### Finding the share of Te replaced by S that gives MgTe (wurtzite) a chosen Young's modulus

At which share of Te replaced by S does the Young's modulus of MgTe (wurtzite) come to 33.2 GPa, within 0.9 GPa? This is answered with calculations using PBEsol in VASP. The choice is limited to 0, 25, 50, 75 and 100 %, because runs were possible only at these settings.

We start at 100 %, which gives 48.6 GPa. With the first run at the limit of the range and its value too high, only the settings on the far side were left to try. 75 % came next and gave 41.1 GPa. The last two runs give a linear estimate of about 49 %. The nearest setting to this is 50 %, where the result is 35.3 GPa.

Going in the same direction, the next run is at 0 %, since the last step was not large enough. The result is 30.3 GPa. From a straight line through the last two runs, the target should be reached near 29 %. The run at 25 %, the nearest available setting, gives 32.8 GPa. This is within the tolerance, so the search ended after five runs.